**Screening of lead-doped crystals that contain selenium for change in volume per atom**

Among 13 lead-doped crystals that contain selenium, a crystal with a change in volume per atom of 3.79 % within 0.10 % is sought. The change in volume per atom is obtained for one candidate after another from MACE-MPA-0 calculations in MACE 0.3.16.

For each candidate, the distance to the site's neighbours is already known from previous calculations and is listed below.

```
candidate    crystal structure                      defect  mean distance to neighbours (Å)
Zn2AlCuSe4               I-42m  Pb-doped, cell of 32 atoms                           2.8237
CdAg2SnSeS3                 Cm  Pb-doped, cell of 32 atoms                           2.8694
SrYCuSe3                  Cmcm  Pb-doped, cell of 36 atoms                           2.8948
Cu2ZnSnSe4               I-42m  Pb-doped, cell of 32 atoms                           2.8913
Sc2Ge2Te4Se                 Cm  Pb-doped, cell of 36 atoms                           3.1577
Ga2CuAgSe4                 I-4  Pb-doped, cell of 32 atoms                           2.9160
Li2ZnSeO                P4/mmm  Pb-doped, cell of 40 atoms                           2.4191
MnBi2Se4                  C2/m  Pb-doped, cell of 28 atoms                           3.2041
BiSeI                     Pnma  Pb-doped, cell of 24 atoms                           3.1370
GaCd2CuSe4               I-42m  Pb-doped, cell of 32 atoms                           2.8536
InAgSe2                   R-3m  Pb-doped, cell of 28 atoms                           3.0087
LiGaSeS                 Pmn2_1  Pb-doped, cell of 32 atoms                           2.8565
ZrSe                 NiAs type  Pb-doped, cell of 36 atoms                           2.9318
```

Previous results for lead-doped crystals that contain selenium suggest that a larger distance to the site's neighbours is mostly accompanied by a smaller change in volume per atom. The next candidate is chosen on this basis.

1. The search begins with Pb-doped ZrSe. Its change in volume per atom is calculated as 2.09 %.
2. To raise the result, the next crystal has a smaller distance to the site's neighbours: Pb-doped GaCd2CuSe4, at 2.8536 Å. Its calculation gives 3.24 %.
3. Using a linear estimate from the last two results, the target corresponds to a distance to the site's neighbours of about 2.8162 Å. Pb-doped Zn2AlCuSe4 is closest with 2.8237 Å, and its calculation yields 3.80 %.

This crystal meets the target of 3.79 % within the tolerance and is the one sought.